Of 10 crystals that contain tellurium, one is sought whose maximum zone-centre phonon frequency without LO shift is 265 cm⁻¹, within 3 cm⁻¹. Runs use Stillinger-Weber in LAMMPS, one candidate after another.

Values of volume per atom for the candidates come from earlier calculations and are given below.

```
candidate	structure	volume per atom (Å³)
Cd6Te3Se2S	Pm	30.2
ZnHg4Te5	Imm2	32.6
Zn2Cd2TeSe3	Pmm2	26.6
Zn2TeSe	P3m1	25.6
CdHg2Te3	C222	33.8
Zn2CdHg2Te5	Cm	31.5
Zn2CdTeSe2	P3m1	26.2
Zn3CdTeSe3	Pmm2	25.4
Cd4HgTe4Se	R3m	32.6
ZnCd2Hg3Te6	Cm	32.8
```

For crystals that contain tellurium, earlier results link a larger volume per atom with a lower maximum zone-centre phonon frequency without LO shift in most cases. That trend steers the choice of candidate. For Zn3CdTeSe3, the first candidate, the maximum zone-centre phonon frequency without LO shift is 319 cm⁻¹. Above the target, so the search moves to a larger volume per atom. Cd6Te3Se2S, with 30.2 Å³, gives 347 cm⁻¹. The result for Cd6Te3Se2S moved away from the target, against the rule of thumb. So volume per atom is not all that counts. The search continues. Since the value is too high, CdHg2Te3 is chosen for its larger volume per atom of 33.8 Å³. Its result is 190 cm⁻¹. Below the target, so the search moves to a smaller volume per atom. Zn2CdHg2Te5, with 31.5 Å³, gives 265 cm⁻¹. This crystal is the one sought. The search is complete after four runs.